The strain along [010] under uniaxial stress giving a band gap of 1.213 eV ± 0.008 eV for Y4AsClO4 (P2/m) is sought. Runs are made with r2SCAN in VASP 6.6.1. Only the settings -1, -0.5, 0, +0.5 and +1 % are available for calculation.

Run 1, at +0.5 %: 1.291 eV. This is too high. The direction is not known from one run, so a second run is made at 0 %. It gives 1.252 eV. A straight line through the last two runs reaches the target at about -0.50 %. The nearest available setting, -0.5 %, gives 1.208 eV. This meets the target of 1.213 eV within the tolerance. No further runs were made.

All runs described above are listed below in the order in which they were carried out.

| strain (%) | band gap (eV) |
|---|---|
| 0.5 | 1.291 |
| 0 | 1.252 |
| -0.5 | 1.208 |